Identification of a crystal with a given elastic constant C13 from among crystals of space group I4/mmm that contain tungsten

Among 11 crystals of space group I4/mmm that contain tungsten, one is sought whose elastic constant C13 equals 210 GPa within 4 GPa. The candidates are calculated one after the other with PBEsol in VASP.

For each candidate, the formation energy has already been calculated. The values are as follows.

| candidate | formation energy (eV/atom) |
|---|---|
| NbW2 | -0.071 |
| Al3W2 | 0.085 |
| TiTa2W2C5 | -0.425 |
| W2MoSi6 | -0.500 |
| TaW2 | -0.114 |
| Sr2WO4 | -2.578 |
| NbW4 | -0.051 |
| AgW4 | 0.451 |
| TiW2 | -0.060 |
| W2Mo | -0.008 |
| WSi2 | -0.448 |

Earlier results for crystals of space group I4/mmm that contain tungsten show that those with a higher formation energy mostly have a higher elastic constant C13. This guides the choice of candidates.

Starting with TaW2, the calculated elastic constant C13 is 192 GPa. Since the value is too low, a candidate with a higher formation energy is chosen, namely Al3W2 (0.085 eV/atom). The calculation gives 118 GPa. The value for Al3W2 departs from the target, contrary to expectation from the formation energy. Other factors evidently play a part. The search proceeds. As the value falls short of the target, the next candidate should have a higher formation energy. This is AgW4, at 0.451 eV/atom, which gives 210 GPa. AgW4 meets the target with 210 GPa, after three runs in total.